Which of 12 crystals of three elements has a minimum direct gap of 5.8 eV, within 0.2 eV? We calculate the minimum direct gap one candidate at a time with HISS in the unnamed plane-wave code. We relax the crystal structures with r2SCAN before these calculations. We start from the mean atomic mass, already known for all candidates:

```
candidate	mean atomic mass (u)
BaZn2As2 (I4/mmm)	83.6
In6AsN5 (P31m)	69.5
TaIrGe (half-Heusler)	148.6
LiNbO3 (R3c)	29.6
Al7As6P (R3m)	47.8
AlAgO2 (P6_3/mmc)	41.7
Al3InSb4 (Amm2)	85.4
ZnBeSe2 (Pmn2_1)	58.1
CuSbS2 (Pnma)	62.4
GaB2P3 (P3m1)	30.7
YNbN2 (P6_3/mmc)	52.5
Cu2SiS3 (Cmc2_1)	41.9
```

For crystals of three elements, earlier results link a higher mean atomic mass to a smaller minimum direct gap in most cases, and we pick candidates accordingly.

We start with YNbN2, which gives 1.0 eV. The value falls short, and LiNbO3 (mean atomic mass 29.6 u, which is lower) comes next, giving 5.9 eV. This crystal meets the target of 5.8 eV, so the search ends after two runs.